Which biaxial strain in the (0001) plane yields a strain normal to the plane of -2.95 % (within 0.40 %) for Ti4CN3 (R-3m)? We answer with CHGNet 0.3.0 calculations in the chgnet package. The set of possible settings consists of -3, -1.5, +1.5 and +3 % and nothing in between.

The first run, at +1.5 %, gives -1.78 %. We know that a crystal that is stretched in a plane usually gets thinner across it. With the current value too high, this points to +3 %, which yields -3.63 %. Neither +1.5 % nor +3 % gives a result within the tolerance, although the target -2.95 % lies between them and no setting exists in between. The best available choice is +3 %, with -3.63 %. A linear estimate puts the target near +2.4 %.